I used LDA in the unnamed code to find which of 11 crystals that contain indium reaches a formation energy of -0.9241 eV/atom. The tolerance was 0.0700 eV/atom, and each run covered one candidate. From earlier calculations we have the volume per atom for each candidate:

| candidate | volume per atom (Å³) |
|---|---|
| Al3In (P-6m2) | 18.29 |
| MgZnIn4O8 (F-43m) | 12.34 |
| In16Se11S (Pm) | 25.87 |
| Ga2In2Bi3F3 (R3) | 22.46 |
| InP (wurtzite) | 24.71 |
| InPS4 (I-4) | 22.58 |
| GaInAs2 (P3m1) | 24.66 |
| In2AsP (R3m) | 26.02 |
| GaIn3O6 (R3) | 11.55 |
| InBiTeO2 (I4mm) | 18.23 |
| YInCdO4 (R3m) | 14.53 |

The choice was guided by earlier results for crystals that contain indium. In those, a larger volume per atom mostly came with a higher formation energy.

In16Se11S came first. Its formation energy is -0.4089 eV/atom.

That is too high. So the next candidate has a smaller volume per atom: Ga2In2Bi3F3, at 22.46 Å³. It gives -0.9149 eV/atom.

This is the one. The search among the crystals stops here.